Density of Li2TaNbO6 (P4/m) as a function of pressure

The aim of this series of runs is to find the pressure at which the density of Li2TaNbO6 (P4/m) reaches 5.435 g/cm³, within 0.010 g/cm³. Each run is a MACE-MPA-0 calculation in MACE 0.3.16. Runs can be carried out at 0, 1.5, 3 and 6 GPa and at no other settings.

The first run, at 1.5 GPa, gives 5.493 g/cm³.

The value so far was too high, and since pressure raises the density, the search moved to 0 GPa, which gave 5.435 g/cm³. With this the search was complete, since the result is within the tolerance.